Goal: find the biaxial strain in the (001) plane at which the density of GaSb (zinc blende) reaches 5.49 g/cm³, within 0.01 g/cm³. Calculated with PBEsol in Quantum ESPRESSO 7.5. The available settings are 0, +1.5, +3 and +4.5 %. Nothing in between can be run.

First calculation at +3 % gives 5.42 g/cm³. Value too low at this point. Stretching a crystal usually lowers its density, so we try 0 % next. The run gives 5.58 g/cm³. A line through the last two points hits the target near +1.7 %. Closest option is +1.5 %. Got 5.49 g/cm³. The result is within the tolerance. The search is finished after three runs.